The aim here is to find the biaxial strain in the (0001) plane that gives TiSnTeS3 (P3m1) a mean nearest-neighbour distance of 2.553 Å, within 0.001 Å. I ran the calculations with PBE+D3(BJ) in GPAW. The settings are limited to -0.5, 0, +0.5 and +1 %, so any run has to use one of them.

At 0 %, the first run gave 2.549 Å. The value so far is too low. Since stretching a crystal usually moves its atoms apart, I moved to +1 %, which gave 2.557 Å. Following a straight line through the last two runs leads to about +0.50 %. The nearest available setting, +0.5 %, gave 2.553 Å. Since this lies within the tolerance, no further runs were needed. The search took three runs in total.